To find the biaxial strain in the (0001) plane at which GaInAs2 (R3m) has an in-plane stress of -1.837 GPa (within 0.200 GPa), I ran a series of MACE-MPA-0 calculations with MACE 0.3.16. Runs are only possible at -2, -1, +1 and +2 %, so the answer has to come from one of those settings.

Starting at -2 %, the calculation yields -2.322 GPa.

Because more stretching needs more tensile stress, a result that is too low points toward -1 %. Running that setting gives -1.119 GPa. The search ends without a match. Between -2 % and -1 %, two adjacent settings, the result passes through -1.837 GPa, but neither falls within the tolerance. The nearer of the two is -2 %, giving -2.322 GPa, and a linear estimate places the target near -1.6 %.